At which isotropic strain does the volume per atom of InP (zinc blende) come to 24.04 Å³, within 0.10 Å³? This was determined from LDA calculations in the unnamed code. Within this study, runs can be made at -3, -2.5, -1.5, -1, -0.5, 0, +0.5, +1, +1.5, +2 and +2.5 % and at no other setting.

Our initial setting of +1 % gives 25.48 Å³. At this stage the result was too high. It is known that a stretched lattice has more volume per atom, so +0.5 % was chosen next, giving 25.10 Å³.

A straight line through the last two runs reaches the target at about -0.89 %. The nearest available setting, -1 %, gives 24.00 Å³. This lies within the tolerance, and the search for 24.04 Å³ ended after three runs.